# Which of the crystals of three elements came closest to the wanted band gap

Which of 10 crystals of three elements had a band gap of 4.71 eV, within 0.20 eV? To find out, we calculated the band gap of one candidate at a time, using revPBE+D3(BJ) in SIESTA. All structures had been relaxed with PBEsol before we ran the calculations described here. The mean atomic mass of each candidate was known beforehand and is listed below.

| candidate | structure | mean atomic mass (u) |
|---|---|---|
| LaGaO3 | R-3c | 51.33 |
| Si3CO8 | Cmmm | 18.69 |
| Al4SbAs3 | P-43m | 56.81 |
| Si3SnC4 | Amm2 | 31.38 |
| SnSeS | Imma | 76.58 |
| LiAlO2 | P4_12_12 | 16.48 |
| Si2GeO6 | C222 | 24.98 |
| MgGeN2 | P3m1 | 31.24 |
| Al3In2As5 | R3m | 68.52 |
| LiAgF2 | R-3m | 38.20 |

Our choice was guided by earlier results for crystals of three elements. In those, a higher mean atomic mass had mostly come with a smaller band gap.

1. The first candidate was Si3SnC4, and its band gap came out as 0.84 eV.
2. The result was below the target. We therefore picked Si3CO8, with a lower mean atomic mass of 18.69 u, and got 2.07 eV.
3. The last value was too low, so we looked for a lower mean atomic mass. With 16.48 u, LiAlO2 fit, and it gave 4.82 eV.

That was close enough, and we had found the crystal we were after.